Among 15 sheets that contain tin, one with a minimum direct gap of 3.21 eV to within 0.10 eV is sought. Candidates are calculated one after another, using LDA in SIESTA.

The table below lists the mean nearest-neighbour distance of each candidate, taken from earlier calculations.

| candidate | form | mean nearest-neighbour distance (Å) |
|---|---|---|
| MgSnO2 | single layer | 2.04 |
| SnBrN | single layer | 2.33 |
| GeSn2Se3S3 | single layer | 2.55 |
| SnBiSbS4 | turned 180°, S over S | 2.76 |
| Sn2SeS | 2 layers | 2.66 |
| HfSn2S6 | single layer | 2.55 |
| TiSn2S6 | single layer | 2.49 |
| CdSn5O6 | 2 layers | 2.18 |
| SnPbSe2 | single layer | 2.76 |
| SnO | single layer | 2.23 |
| InSnBiTe4 | single layer | 3.02 |
| Sn3PbO4 | 2 layers | 2.22 |
| ZrSn2S6 | single layer | 2.56 |
| MgSn3O4 | single layer | 2.10 |
| SnS2 | 3 layers | 2.58 |

Earlier results for sheets that contain tin show that those with a larger mean nearest-neighbour distance mostly have a smaller minimum direct gap. This guides the choice of candidates.

1. SnS2 is calculated first. Its minimum direct gap is 1.54 eV.
2. The result is too low. The next candidate therefore has a smaller mean nearest-neighbour distance: MgSnO2, at 2.04 Å, which gives 3.14 eV.

This lies within the tolerance, which identifies this crystal as the one sought.